# Finding the pressure that gives TaWMo2Si8 (Cmm2) a chosen density

The question is which pressure brings the density of TaWMo2Si8 (Cmm2) to 8.052 g/cm³, within 0.010 g/cm³. Calculations with PBE+rVV10L in VASP 6.6.1 answer it. The available settings are 0, 1.5, 3 and 6 GPa. No others can be run.

First setting: 0 GPa. Result: 7.830 g/cm³. The value so far is too low. It is known that pressure raises the density. This points to 1.5 GPa. The run there gave 7.886 g/cm³. A straight line through the last two results points to roughly 5.9 GPa. The next run uses 6 GPa, the nearest setting. It yields 8.048 g/cm³. This matches the target within the tolerance. The search ends here.